Matching of a target density within a set of crystals of four elements

Which of 13 crystals of four elements has a density of 17.157 g/cm³, to within 0.400 g/cm³, is determined by calculating one candidate after another with PBE in the unnamed code. For all candidates, the mean atomic mass is available beforehand. The values are listed below.

| candidate | structure | mean atomic mass (u) |
|---|---|---|
| Cs2ZrBr2F4 | P4/mmm | 66 |
| TaInSn2O6 | P4/mmm | 63 |
| ZrHfTi2O8 | C222 | 41 |
| Pd2Ir2SiGe | P-6m2 | 116 |
| Ti2NbRu4W | Pmmm | 97 |
| CsNiAs2Te7 | C2 | 112 |
| Ce2AlRuO6 | I4/m | 50 |
| Mn3Ni3GeP2 | P-6 | 53 |
| Mg4Cu4AsP3 | P-43m | 43 |
| YScAlN3 | P3m1 | 34 |
| LaYTi2O6 | P4/mmm | 42 |
| La2LuScO6 | P3m1 | 59 |
| Hf2Pt3Ir3B2 | P4mm | 154 |

Candidates were chosen with reference to earlier results for crystals of four elements, which show that a higher mean atomic mass mostly goes with a higher density.

The first candidate is Mn3Ni3GeP2, for which a density of 7.340 g/cm³ is obtained. This result is too low, so a crystal with a higher mean atomic mass is taken next: Hf2Pt3Ir3B2, with a mean atomic mass of 154 u. It gives 17.010 g/cm³. As this value lies within the tolerance of the target, the search among the crystals was concluded with this candidate.